The goal is a volume per atom of 13.014 Å³ for TiTa8AlC6 (P-6m2), within 0.010 Å³. We look for the strain along [11-20] under uniaxial stress that gives it. The runs use PET-OMat-S in UPET. There are runs at -3, -2, -1 and 0 %. Those are the only settings we can use.

The search begins at 0 %, which gives 13.073 Å³. Right now we are too high. From physics, stretching a crystal usually gives it more volume. So the next run should use -2 %. That run gives 12.948 Å³. A linear estimate from the last two points puts the target near -0.9 %. We run at -1 %, the closest available setting. That gives 13.012 Å³. That result falls inside the tolerance. The search ends here, with three runs in total.